Which of 12 crystals of three elements comes to an effective hole mass of 1.29 mₑ, within 0.08 mₑ, is found by calculating the candidates one after another with PBE in the unnamed code. For each of the candidates, the band gap is known from previous calculations:

| candidate | band gap (eV) |
|---|---|
| K3MoCl6 (Fm-3m) | 1.6 |
| BaClF (P4/nmm) | 5.4 |
| GaB5P6 (P31m) | 1.0 |
| ScB3O6 (C2) | 4.2 |
| LaHO (Fddd) | 2.3 |
| HgPbS2 (P-4m2) | 0.5 |
| MgPbS2 (P3m1) | 1.2 |
| ScAlO3 (cubic perovskite) | 1.4 |
| Si7Ge2Sn (Cm) | 0.3 |
| Ba3Zr2S7 (I4/mmm) | 0.5 |
| LiAg3O2 (R-3m) | 0.9 |
| Al3As2P (Cmc2_1) | 1.8 |

For crystals of three elements, earlier results suggest a useful rule: where the band gap is larger, the effective hole mass is mostly larger too. This helps decide which candidate to try.

We start with MgPbS2. Its effective hole mass is 0.68 mₑ. Too low, so we move to a larger band gap. The choice is LaHO, whose band gap is 2.3 eV, and its result is 1.18 mₑ. The last result lies below the target, which calls for a larger band gap. The candidate ScB3O6, at 4.2 eV, yields 2.26 mₑ. That is where the search ends without a match. Judging by the results so far and the rule that guided the search, the crystal we are after should have a band gap between 2.3 eV and 4.2 eV, yet none of the candidates not yet tried falls in that range. The closest result, 1.18 mₑ, came from LaHO.